Screening films that contain tungsten by ionisation energy

One at a time, 11 films that contain tungsten are calculated with PBE in VASP until one reaches an ionisation energy of 7.8 eV, within 0.1 eV. Earlier calculations give the mean nearest-neighbour distance of each candidate:

| candidate | crystal structure | film | mean nearest-neighbour distance (Å) |
|---|---|---|---|
| WSiC2(11-20) | R3m | 6.2 Å | 1.8844 |
| TaWCO(11-20) | P3m1 | 6.1 Å | 2.0062 |
| NiWO4(001) | P2/c | 5.0 Å | 1.8171 |
| Sr2ZnWO6(010) | P2_1/c | 11.4 Å | 2.0150 |
| HgWTeO6(100) | P-42_1m | 5.3 Å | 1.8525 |
| WPbO4(001) | I4_1/a | 6.1 Å | 1.9265 |
| WMoN2(11-20) | P3m1 | 5.9 Å | 1.9694 |
| ZrWN2O2(010) | Pc | 15.3 Å | 1.9371 |
| WO3(100) | P4/ncc | 10.7 Å | 1.8014 |
| ZnWO4(001) | P2/c | 5.0 Å | 1.8176 |
| MgWO4(001) | P2/c | 5.0 Å | 1.8182 |

In earlier results for films that contain tungsten, those with a larger mean nearest-neighbour distance mostly have a lower ionisation energy. The choice of candidate follows this trend.

For ZrWN2O2(010), the first candidate, the ionisation energy comes out as 6.6 eV. A smaller mean nearest-neighbour distance should raise the result, so HgWTeO6(100) (1.8525 Å) follows and gives 7.3 eV. The value falls short of the target, which points to a smaller mean nearest-neighbour distance. MgWO4(001), with 1.8182 Å, gives 7.8 eV. With this result, the crystal sought is found after three runs.